Target volume per atom for W3MoO12 (Amm2): a scan over strain along [010] under uniaxial stress

At which strain along [010] under uniaxial stress does W3MoO12 (Amm2) have a volume per atom of 13.95 Å³, to within 0.01 Å³? We address this with PET-MAD-S 1.6 calculations in UPET 0.3.1. Runs were possible only at the settings -2.4, -1.2, 0, +1.2 and +2.4 %.

We begin at 0 %. The result is 13.99 Å³. The value obtained so far is too high. Since stretching a crystal usually gives it more volume, the search moves to -2.4 %. This run gives 13.91 Å³. A straight line through the last two runs reaches the target at about -1.2 %. The nearest available setting is -1.2 %. It gives 13.95 Å³. The tolerance is met, and the search stops after three runs.

Each run mentioned so far appears in the table below. Rows follow the order in which the runs were made.

```
strain (%)  volume per atom (Å³)
0                          13.99
-2.4                       13.91
-1.2                       13.95
```